The question was at which biaxial strain in the (100) plane the strain normal to the plane of FeCo2Ni4Au (Pmm2) reached 1.1 %, within 0.2 %. We answered it with MACE-MPA-0 calculations in MACE 0.3.16. We could run the calculations at -2, -1, +1 and +2 % and at no other settings.

First we tried +1 %. That gave -1.2 %. The current value was too low. The next step followed from the fact that a crystal that is stretched in a plane usually gets thinner across it. We chose -2 %. It gave 2.2 %. A linear estimate put the target at about -1.0 %. The next run used -1 %, the nearest setting. Result: 1.1 %. The target of 1.1 % was met at -1 %, with 1.1 %. That took three runs.